A wanted volume per atom for SiO2 (P3_221), reached by changing the biaxial strain in the (0001) plane

This search looks for the biaxial strain in the (0001) plane that gives SiO2 (P3_221) a volume per atom of 12.4 Å³, within 0.1 Å³. All runs use PET-OMAD-S in UPET. The choice is limited to -2, -1, 0, +1 and +2 %. Runs at other settings are not possible.

At -1 %, the first calculation gives 12.7 Å³. The value so far is too high. It is known that stretching a crystal usually gives it more volume. So the next setting is -2 %. It gives 12.4 Å³. The target was 12.4 Å³. This result is within the tolerance. No further runs are needed.